This search covers 13 crystals with the fluorite structure. We seek a minimum optical phonon frequency of 161.07 cm⁻¹ within 20.00 cm⁻¹. Each candidate is calculated in turn with PBEsol in Quantum ESPRESSO.

The volume per atom of the candidates, from earlier calculations, is listed below.

| candidate | volume per atom (Å³) |
|---|---|
| ScH2 | 8.792 |
| SiPb2 | 28.344 |
| SrF2 | 15.903 |
| CoSi2 | 12.477 |
| PtSn2 | 22.303 |
| SrI2 | 41.060 |
| SrBr2 | 32.457 |
| CdF2 | 12.982 |
| ZrO2 | 10.825 |
| GePb2 | 29.613 |
| TiCl2 | 19.058 |
| BaH2 | 20.363 |
| TiBr2 | 23.033 |

In earlier results for crystals with the fluorite structure, a lower minimum optical phonon frequency mostly comes with a larger volume per atom. Candidates are chosen with this in mind.

For BaH2, the first candidate, the minimum optical phonon frequency is 545.01 cm⁻¹. Since the value is too high, we try SrBr2. Its volume per atom of 32.457 Å³ is larger. The result is 107.29 cm⁻¹. A straight line through the last two results puts the target at a volume per atom of about 30.971 Å³. Of the remaining candidates, GePb2 comes nearest, at 29.613 Å³. It gives 73.94 cm⁻¹. Against expectation, GePb2 moved the result away from the target. Volume per atom is only part of the picture. The search continues. Since the value is too low, we try SiPb2. Its volume per atom of 28.344 Å³ is smaller. The result is 76.09 cm⁻¹. Since this is too low, a crystal with a smaller volume per atom is taken next: TiBr2, with a volume per atom of 23.033 Å³, which gives 154.38 cm⁻¹. It meets the target within the tolerance. The search ends after five runs.